# A crystal with a set band gap, sought among crystals that contain fluorine

Which of 11 crystals that contain fluorine has a band gap of 3.92 eV, within 0.20 eV? Candidates are calculated one after another with mBJ, run in VASP 6.6.1. Prior to these calculations, all structures had been relaxed with PBEsol.

The mean atomic mass of each candidate is already known and is listed below.

| candidate | mean atomic mass (u) |
|---|---|
| CaHfO2F2 (R3m) | 48.1 |
| CsKF2 (P4/mmm) | 52.5 |
| Ba2Na2H3F3 (P-4m2) | 38.1 |
| CsKPdF6 (F-43m) | 43.6 |
| CsPbF3 (cubic perovskite) | 79.4 |
| MgCdF4 (Cmmm) | 35.5 |
| K2ZnCdF6 (P4/mmm) | 37.0 |
| HgF2 (rutile) | 79.5 |
| Tl2SnF6 (P-3m1) | 71.3 |
| Mg4OF6 (P4_2/nmc) | 20.7 |
| AlF3 (R-3c) | 21.0 |

Previous results for crystals that contain fluorine indicate that a higher mean atomic mass mostly comes with a smaller band gap. Candidates were chosen with this in mind.

1. First candidate: Ba2Na2H3F3. Result: 5.10 eV.
2. Too high. Next comes CaHfO2F2, whose mean atomic mass is higher (48.1 u). Result: 6.35 eV.
3. For CaHfO2F2, the result went the wrong way, contrary to expectation from the mean atomic mass. Other factors evidently play a part. The search is continued. To bring the result down, CsPbF3 is calculated next, with a higher mean atomic mass of 79.4 u. It gives 3.92 eV.

This crystal is the one sought, and the search ends.